Target: a surface energy of 2.235 J/m² for GaN (rock salt), within 0.010 J/m². Setting varied: thickness of a film with (110) faces. Method: PBEsol in Quantum ESPRESSO 7.5. Only the settings 4.5, 7.5, 10.5 and 13.4 Å can be used here, so any value in between has to be judged from these runs.

The first run, at 13.4 Å, gives 1.941 J/m². Starting from an extreme setting, the first result was too low. Settings on that side are exhausted by definition, so we move inward to 7.5 Å. The result there is 2.029 J/m². The last change helped but fell short. Pushing on to 4.5 Å yields 2.236 J/m². That meets the target within the tolerance, which ends the search after three runs.